The question addressed here is what shear strain between [0001] and [1-100] gives Rb2SnF6 (P-3) a mean nearest-neighbour distance of 2.2273 Å, allowing a deviation of 0.0008 Å. It is answered by calculations with PBE in VASP 6.6.1. The available settings are limited to 0, +1.8, +3.6 and +5.4 %.

Starting at +5.4 %, the calculation returns 2.2172 Å.

The value from the first run, taken at an end of the range, was too low. Since the search cannot go further in that direction, it proceeds to +1.8 %, where the value is 2.2269 Å. This value meets the target within the tolerance, and the search is therefore complete.